### Searching crystals of space group C2 for a wanted Young's modulus

Using MACE with MACE-MPA-0, I went through 8 crystals of space group C2 one at a time to find one with a Young's modulus of 208.67 GPa, within 6.00 GPa. Earlier calculations give the volume per atom of every candidate, listed below.

```
candidate     volume per atom (Å³)
K6TaNbSe16                  31.594
TaNb3N4                     10.972
Al2In4Sb3As3                30.408
AlGaInSbAs2                 27.403
GeC2O6                       9.613
Na4IrRuO6                   11.809
TaNb3Sb4                    21.526
Na3Al2AgB2S8                19.555
```

For crystals of space group C2, previous results show the Young's modulus is mostly lower where the volume per atom is larger. We use this to pick the next candidate. The first run is for K6TaNbSe16: 16.26 GPa. Too low. Going to a smaller volume per atom, I picked Na3Al2AgB2S8 (19.555 Å³), which gives 54.79 GPa. That's too low, so next is a crystal with a smaller volume per atom: TaNb3N4, at 10.972 Å³. It gives 408.01 GPa. That's too high, so next is a crystal with a larger volume per atom: Na4IrRuO6, at 11.809 Å³. It gives 115.38 GPa. Nothing found after four runs. The goal was 208.67 GPa, and the results point to a volume per atom somewhere between 10.972 Å³ and 11.809 Å³. No candidate left to try sits in that range. The nearest value came from Na4IrRuO6, with 115.38 GPa.